At which pressure does the band gap of TiO2 (I4_1/amd) reach 1.989 eV, within 0.007 eV? I answer this with WC calculations in ABINIT 10.8.3. For the structures, I used the result of a relaxation with PBEsol done before these runs. Calculations can be run at 0, 3, 6, 9 and 12 GPa, but not at values in between or beyond these.

The first run, at 0 GPa, gives 2.119 eV. Because the first run, at the end of the range, gave a value that was too high, I could only move in one direction. I chose 6 GPa and obtained 2.062 eV.

A linear estimate from the last two runs puts the target near 13.7 GPa, so I run at 12 GPa, the closest setting available. It gives 1.986 eV. This result is close enough to the target of 1.989 eV, and I end the search after three runs.